Tuning the density of ZrPtGe (half-Heusler) through the strain along [110] under uniaxial stress

The question was at which strain along [110] under uniaxial stress the density of ZrPtGe (half-Heusler) reached 10.03 g/cm³, within 0.01 g/cm³. We answered it with PW91 calculations in VASP. We could run the calculations at -3, -2, -1 and 0 % and at no other settings.

The first run was at −2 %. It gave 10.00 g/cm³. So far the result was too low. It is known that stretching a crystal usually lowers its density. That pointed to −3 % as the next setting. The run gave 10.03 g/cm³. This lay within the tolerance of the target, so we stopped.